Among 13 crystals of space group Imm2, which one has a formation energy of -2.0213 eV/atom, within 0.0900 eV/atom? To answer this, we calculate the formation energy with PBE in VASP 6.6.1, one candidate after another.

The table below gives the mean nearest-neighbour distance of each candidate, taken from earlier calculations.

| candidate | mean nearest-neighbour distance (Å) |
|---|---|
| AlIn4Sb4As | 2.774 |
| LiTiFeO4 | 1.968 |
| PtSi2SnC2 | 2.009 |
| Ta4Al7Co | 2.718 |
| Ga5Bi3P2 | 2.536 |
| YNbO4 | 1.950 |
| GeSb2Te3S | 2.723 |
| Al7Sb4P3 | 2.536 |
| B5SbP4 | 1.987 |
| KLi2AuO2 | 2.078 |
| GaIn6As6P | 2.626 |
| MgCr4FeO8 | 1.986 |
| Al2CuAg | 2.661 |

We draw on earlier results for crystals of space group Imm2. In these, a larger mean nearest-neighbour distance usually comes with a higher formation energy. The search is guided accordingly.

A first calculation, for LiTiFeO4, gives a formation energy of -2.2004 eV/atom.

The value is too low. A larger mean nearest-neighbour distance is called for, so PtSi2SnC2 comes next (2.009 Å). The result is -0.0403 eV/atom.

This is too high. The next candidate should have a smaller mean nearest-neighbour distance. We take MgCr4FeO8, with a mean nearest-neighbour distance of 1.986 Å. It gives -1.9817 eV/atom.

This is the crystal we were looking for.